**The minimum direct gap of KYMgN2 (P-4m2) as a function of pressure**

At which pressure does KYMgN2 (P-4m2) reach a minimum direct gap of 1.626 eV, within 0.010 eV? We answer this with revPBE+SOC calculations in GPAW. Prior to these calculations, each structure was relaxed using PBEsol. We can run at 0, 1, 2, 3 and 4 GPa only.

Starting at 2 GPa, the calculation yields 1.769 eV. This lies above the target. A second run at 0 GPa sets the direction and gives 1.627 eV. Target reached: 0 GPa gives 1.627 eV, using two runs in total.